The question is at which biaxial strain in the (10-10) plane the in-plane stress of Ti3Al2Mo3C4 (P3m1) reaches -3.51 GPa, within 0.80 GPa. We answer it with PET-OMat-S calculations in UPET 0.3.1. No settings other than -2, -1, +1 and +2 % can be used for a run.

We start at -2 % and obtain -8.24 GPa. Known from physics: more stretching needs more tensile stress. With the current value too low, the search moves to -1 % and obtains -3.88 GPa. The result is within the tolerance, which completes the search. In total we made two runs.